# The pressure at which Co2SO (P-6m2) attains a chosen lattice parameter a

Using VASP 6.6.1 with PBEsol, we looked for the pressure at which Co2SO (P-6m2) attains a lattice parameter a of 2.988 Å, accepting results within 0.002 Å. Runs are available at 0, 2.5, 5 and 10 GPa and at no other settings.

Our first calculation was done at 0 GPa. It yields 3.034 Å.

The value so far is too high. Since pressure usually shortens the lattice parameters, the next run moved to 2.5 GPa, which gave 3.021 Å.

The linear estimate based on the last two runs is about 8.8 GPa. Running at 10 GPa, the nearest setting on offer, gives 2.987 Å.

This meets the target of 2.988 Å within the tolerance, which concludes the search.